For GaSb (zinc blende), the share of Sb replaced by As is varied until the volume per atom reaches 24.3 Å³ within 0.3 Å³, with each run calculated by WC in GPAW. At settings other than 0, 25, 50, 75 and 100 %, no runs could be done.

The search begins at 50 %, and the result there is 25.8 Å³. Because the value is too high and one run gives no direction, a second calculation is done at 0 %. The result is 28.6 Å³. A linear estimate from the last two runs puts the target at about 77 %, so the next run is at 75 %, the nearest setting available. It gives 24.4 Å³. The result lies close enough to 24.3 Å³ to count as a match, and the search stopped here.